Which of 8 crystals that contain magnesium reaches a bulk modulus of 146.27 GPa, to within 3.00 GPa? Candidates are calculated in turn with PBEsol in VASP. The following table collects the mean nearest-neighbour distance of each candidate from earlier calculations.

```
candidate   structure  mean nearest-neighbour distance (Å)
MgCdTe2         P-4m2                                2.793
Mg3AsP           Cmme                                2.605
Ca2MgO3         P-3m1                                2.279
MgSnB2O6          R-3                                1.524
MgZnSe2        Pmc2_1                                2.474
MgZn2CdTe4         Pm                                2.672
MgPb3S4          R-3m                                2.836
BaMgGa         P4/nmm                                3.071
```

Among crystals that contain magnesium, a larger mean nearest-neighbour distance mostly goes with a lower bulk modulus, according to earlier results. The search uses this trend to pick the next candidate.

The search opens with Mg3AsP, at 56.01 GPa.

Since the result falls short of the target, the next choice is MgSnB2O6, whose mean nearest-neighbour distance of 1.524 Å is smaller. It yields 147.06 GPa.

This crystal is the one sought, which ends the search after two runs.